**RhSb3 (Im-3): biaxial strain in the (001) plane required for a given in-plane stress**

We look for the biaxial strain in the (001) plane at which RhSb3 (Im-3) has an in-plane stress of −5.7 GPa, within 0.5 GPa. The runs use LDA in VASP. Only the following settings are available for calculation: -2.4, -1.2, +1.2 and +2.4 %.

Starting at +2.4 % gives 4.9 GPa.

The last result is too high, and more stretching needs more tensile stress. Accordingly, −1.2 % is tried next. It yields −2.9 GPa.

Fitting a straight line to the last two runs gives roughly −2.5 %. The closest setting is −2.4 %, where the value is −6.0 GPa.

This meets the target −5.7 GPa within the tolerance. The search ends, having taken three runs.